The maximum atomic spin moment of sheets that contain vanadium and the search for a target value

Which of 8 sheets that contain vanadium has a maximum atomic spin moment of 0.823 μB, within 0.040 μB? We calculated the maximum atomic spin moment with LDA (VWN) in FLEUR MaX-R8.1, one candidate at a time. The crystal structures had been relaxed beforehand with PBE+D3(BJ). Earlier calculations provide the density of states near the Fermi level for all candidates. The table lists them.

| candidate | form | DOS within 0.2 eV of the Fermi level (states/eV per atom) |
|---|---|---|
| VTe2 | parallel, Te over a deeper Te | 0.837 |
| TaVTe4 | single layer | 0.663 |
| HfVS4 | 2 layers | 0.555 |
| HfVTe4 | 2 layers | 0.584 |
| TiVTe4 | 2 layers | 0.706 |
| VAsBr | 2 layers | 1.029 |
| VSe2 | 4 layers | 0.771 |
| TiVS4 | 2 layers | 0.595 |

The choice of candidates followed a trend from earlier results for sheets that contain vanadium. In these, the maximum atomic spin moment mostly falls as the density of states near the Fermi level rises.

We began with TiVS4, which gives 0.000 μB. To raise the result, we chose HfVS4, whose density of states near the Fermi level is lower (0.555 states/eV per atom). This gives 0.829 μB. The result lies within the tolerance. This crystal is the one sought for a target of 0.823 μB, found after two runs.